# The biaxial strain in the (010) plane at which TiVP2 (Imm2) reaches a target volume per atom

At which biaxial strain in the (010) plane does the volume per atom of TiVP2 (Imm2) reach 14.807 Å³, within 0.020 Å³? r2SCAN calculations in VASP answer this. Runs are possible at 0, +0.8, +1.6 and +2.4 %, and at no other setting.

We begin with +1.6 %. The result is 14.684 Å³.

We know that stretching a crystal usually gives it more volume. With the current value too low, this points to +2.4 %, which yields 14.819 Å³.

With this run the target 14.807 Å³ is met within the tolerance. The search is complete after two runs.